This entry searches 13 crystals that contain sulfur for a density of 8.2 g/cm³ within 0.2 g/cm³. Each candidate is calculated in turn with PBE+D3(BJ) in GPAW 26.7.0.

For every candidate the mean atomic mass is available beforehand:

\begin{tabular}{lr}
\hline
candidate & mean atomic mass (u) \\
\hline
Ta2PdSe3S3 (Cm) & 89.05 \\
GaS (R-3m) & 50.89 \\
ReSeS (P6\_3mc) & 99.08 \\
HgS (P3\_221) & 116.33 \\
ZrTiS6 (Pm) & 41.43 \\
SbAsTe2S (R3m) & 96.79 \\
Ga2In2Se3S (Cm) & 79.76 \\
NbMoS4 (P2/m) & 52.85 \\
Sn3SeS5 (R3) & 66.16 \\
Ge2Se3S (Cm) & 69.04 \\
TiTaSe2S2 (P3m1) & 75.15 \\
W2SeS3 (P2\_1/m) & 90.47 \\
TiSnS4 (P-3m1) & 49.14 \\
\hline
\end{tabular}

In earlier results for crystals that contain sulfur, those whose mean atomic mass is higher mostly have a higher density. The selection follows this rule, restricted to crystals that contain sulfur.

1. Starting with GaS, the calculated density is 3.9 g/cm³.
2. This is too low, so a crystal with a higher mean atomic mass is next: ReSeS, with 99.08 u. It gives 9.3 g/cm³.
3. The last two results, joined by a straight line, point to a mean atomic mass of about 89.26 u. Of the remaining crystals, Ta2PdSe3S3 (89.05 u) is nearest, with 7.4 g/cm³.
4. A linear estimate through the last two points gives a mean atomic mass of about 93.27 u, so W2SeS3, at 90.47 u, is next. It yields 8.3 g/cm³.

The search stops here, since this crystal meets the target. Total: four runs.